**Share of Ti replaced by V as a handle on the mean nearest-neighbour distance of TiN (rock salt)**

The task is to find the share of Ti replaced by V that brings the mean nearest-neighbour distance of TiN (rock salt) to 2.09 Å, within 0.01 Å, using LDA in Quantum ESPRESSO 7.5. Before guessing, remember that the setting can only be 0, 50, 75 and 100 %, because those are the runs we are able to do.

Starting with 50 %, the result is 2.05 Å. That's too low, and from one run we can't tell which way to move, so the next run is at 75 %. It gives 2.04 Å. The last step moved away from the target, so now we try 0 %, on the opposite side. It gives 2.09 Å. That is within the tolerance, so we stop.